### The effective hole mass across crystals of four elements: finding a match

In this exercise we look among 11 crystals of four elements for one with an effective hole mass of 0.538 mₑ, within 0.060 mₑ. The effective hole mass is calculated for one candidate at a time with PBEsol in VASP 6.6.1.

Before starting, we gather the band gap of each candidate from earlier calculations in the following table.

```
candidate	band gap (eV)
BaTiSO2 (Pmm2)	1.4
Al2InSbAs2 (I-4m2)	0.6
Li2CuPS4 (I-4)	2.1
HfTiPb2S6 (Amm2)	0.5
Mg8Te3Se4S (R-3m)	0.6
KLuMgH6 (P3m1)	1.3
Al4GaBN6 (Cm)	3.8
ZnIn2SnO6 (R3)	1.1
Zr3HfPb4O12 (I4mm)	2.1
KZr2BiO6 (Amm2)	3.4
MgZnCd3Te5 (Cm)	1.0
```

Earlier results for crystals of four elements show that those with a larger band gap mostly have a larger effective hole mass, and we use this to guide the choice of candidates.

We start with BaTiSO2, whose effective hole mass comes out as 0.802 mₑ. The result lies above the target. Following the rule of thumb, we pick a crystal whose band gap is smaller, namely ZnIn2SnO6 (1.1 eV), and obtain 1.982 mₑ. The rule of thumb fails for ZnIn2SnO6, whose result lies further from the target than before. The band gap alone does not settle the matter, and we carry on. Since we are above the target, the next candidate should have a smaller band gap. We choose HfTiPb2S6, whose band gap is 0.5 eV, and get 0.590 mₑ. That makes this crystal the one sought, and no further candidates need to be checked.